What strain along [1-100] under uniaxial stress gives InAgO2 (R-3m) a transverse strain of 0.46 %, within 0.07 %? optB86b-vdW calculations in VASP 6.6.1 provide the answer. Calculations are available only at -2.4, -1.2, +1.2 and +2.4 %.

A first run at -1.2 % yields 0.31 %. -2.4 % comes next and gives 0.64 %. It was chosen because the value so far is too low and a crystal that is stretched in one direction usually shrinks across it. Between -2.4 % and -1.2 % no further setting exists, although the target of 0.46 % falls between their results. Neither is close enough. -1.2 % comes closest, at 0.31 %, and a straight line through both results reaches the target at roughly -1.7 %.